**Strain along [001] under uniaxial stress as a control on the minimum direct gap of GaAlN2 (P-4m2)**

Calculations with PBE in FLEUR MaX-R8.1 serve to locate the strain along [001] under uniaxial stress at which GaAlN2 (P-4m2) reaches a minimum direct gap of 2.60 eV, within 0.01 eV. Only the settings -3, -1.5, 0, +1.5 and +3 % were available for the runs.

With the setting at −1.5 %, the first result is 2.72 eV. This is too high, and one run does not show which way to go, so a second run is made at −3 %. It gives 2.77 eV. A straight line through the last two runs reaches the target at about +2.1 %. The nearest available setting is +1.5 %, which gives 2.60 eV. With this value inside the tolerance, the search stops after three runs.